# Choosing the pressure for a desired maximum zone-centre phonon frequency without LO shift in Sr3SiSe (P3m1)

The maximum zone-centre phonon frequency without LO shift of Sr3SiSe (P3m1) depends on the pressure, and the task is to find the setting at which it equals 282 cm⁻¹ within 3 cm⁻¹. All calculations use PBE in the unnamed code. It should be kept in mind that the runs are restricted to the settings 0, 1, 2 and 4 GPa.

Starting at 0 GPa, the calculation returns 249 cm⁻¹. The search began at one of the two extreme settings, and the value obtained there was too low. This leaves only the settings on a single side as options, and 1 GPa was run next. It gave 267 cm⁻¹.

Drawing a straight line through the last two runs places the target near 1.8 GPa. The closest setting that can be used is 2 GPa, and there the result is 280 cm⁻¹. This is within the tolerance, and the search ends here after three runs.